The aim is to find the biaxial strain in the (001) plane at which Sr2HfRuO6 (C2/m) has a density of states near the Fermi level of 0.160 states/eV per atom, to within 0.004 states/eV per atom. The runs use MS2 in VASP 6.6.1. Structural relaxation was done beforehand, with r2SCAN. Only the settings 0, +1.5, +3 and +4.5 % are available, so the search is limited to these values.

The search opens with a run at 0 %, which gives 0.213 states/eV per atom.
The value from the first run, made at the extreme setting, is too high. With only one direction left, we take +3 % next. The result is 0.141 states/eV per atom.
Since the runs at 0 % and +3 % bracket the target, the next setting is +1.5 %, in between. It gives 0.162 states/eV per atom.
The result matches the target within the tolerance, so we stop here.
Interpolated between the results, the setting for exactly 0.160 states/eV per atom is about +1.64 %.